ZnS (wurtzite): adjusting biaxial strain in the (11-20) plane to reach a set band gap

Task: find the biaxial strain in the (11-20) plane at which the band gap of ZnS (wurtzite) reaches 2.987 eV, within 0.005 eV. Calculations with r2SCAN in VASP 6.6.1 answer this. Structures come from an earlier relaxation with PBEsol. At -3, -2, -1 and 0 % a run is possible, and at no other setting.

A first calculation at 0 % returns 2.891 eV. Already at an end of the range, the first run gave a value that is too low. That leaves settings on one side only. Next is -2 %, which gives 2.959 eV. The last two results, joined by a straight line, point to about -2.8 %. At -3 %, the closest setting, the value is 2.990 eV. That is within the tolerance of the target, so the search ends.